The aim is to find the strain along [010] under uniaxial stress that brings the band gap of Li2SiO3 (Cmc2_1) to 5.073 eV, to within 0.008 eV. Each run is a calculation with AM05 in SIESTA. Calculations are available only at 0, +1.2, +2.4 and +3.6 %.

The search begins at +1.2 %, which gives 5.090 eV. The value is too high, and a single run does not tell which direction to take, so a second run follows at 0 %, giving 5.126 eV. The direction was wrong, so the search turns around to +2.4 %. It gives 5.050 eV. Neither +1.2 % nor +2.4 % gives a result within the tolerance, even though they are neighbours and the target of 5.073 eV lies between their results. The closer one is +1.2 %, at 5.090 eV. A straight-line estimate puts the target at about +1.7 %.